Which of 10 crystals with the Heusler structure has a mean nearest-neighbour distance of 2.5855 Å, within 0.0100 Å? The mean nearest-neighbour distance is calculated with LDA in ABINIT, one candidate at a time.

Known mean atomic masses of the candidates:

```
candidate  mean atomic mass (u)
VInFe2                     69.4
HfInAu2                   171.8
Al2NiRh                    53.9
TiNbMo2                    83.2
LiGa2Pt                    85.4
TiAlPd2                    71.9
LiPd2Si                    62.0
HfGaAu2                   160.5
NbWMo2                    117.2
HfGaNi2                    91.4
```

Earlier results for crystals with the Heusler structure show that those with a higher mean atomic mass mostly have a larger mean nearest-neighbour distance. This guides the choice of candidates.

The first candidate is Al2NiRh. Its mean nearest-neighbour distance comes out as 2.5121 Å. Since the value falls short of the target, we turn to a crystal with a higher mean atomic mass, TiNbMo2 (83.2 u). Its result is 2.7171 Å. A straight line through the last two results puts the target at a mean atomic mass of about 64.4 u. Of the remaining candidates, LiPd2Si comes nearest (62.0 u) and gives 2.5197 Å. Joining the last two results by a straight line gives a mean atomic mass of about 69.1 u for the target. Among those left, VInFe2 is closest, at 69.4 u, and it gives 2.5229 Å. The value is too low. Moving to a higher mean atomic mass, we calculate TiAlPd2, whose mean atomic mass is 71.9 u, and obtain 2.6511 Å. In all, five runs were made, with 2.5855 Å as the aim. The results and the guiding rule narrow the mean atomic mass of the wanted crystal to the range from 69.4 u to 71.9 u. No candidate still untried lies in this range, so the search closes without a match. The best result was VInFe2's, at 2.5229 Å.